## Search for the pressure that gives AuCl3 (P2_1/c) a target band gap

At which pressure does the band gap of AuCl3 (P2_1/c) come to 3.05 eV, within 0.01 eV? Calculations with PBE0@PBE, run in GPAW 26.7.0, are used to answer this. The geometries used here come from an earlier relaxation with r2SCAN+D3(BJ). No settings other than 0, 2, 4 and 8 GPa are available for runs.

The first run is made at 0 GPa. Result: 3.16 eV.

The result from the first run, made at one end of the settings, is too high. The search is thus confined to one side, and 2 GPa follows. The value obtained is 3.05 eV. The target of 3.05 eV is met within the tolerance. The search is complete after two runs.